**On the biaxial strain in the (010) plane at which Mn3Ga2Fe3 (C2/m) attains a prescribed mean nearest-neighbour distance**

Calculations with UPET 0.3.1, using PET-OMat-S, are employed to determine the biaxial strain in the (010) plane at which the mean nearest-neighbour distance of Mn3Ga2Fe3 (C2/m) equals 2.5096 Å to within 0.0010 Å. Calculations are, however, available only at 0, +0.8, +1.6 and +2.4 %, so the answer must be drawn from these settings alone.

Starting at 0 %, one obtains 2.5243 Å.

+1.6 % is taken next, because the first run, made at the outermost setting, returned a value that was too high and so left only one direction open. The value at +1.6 % is 2.5132 Å.

On a linear estimate, the target should be met at approximately +2.12 %. The closest setting on offer is +2.4 %, and there the result is 2.5071 Å.

No setting meets the requirement. The target of 2.5096 Å lies between the results for +1.6 % and +2.4 %, which are neighbouring settings, but neither result is within the tolerance. The closer of the two is +2.4 %, with 2.5071 Å. Linear interpolation between them reaches the target at about +2.07 %.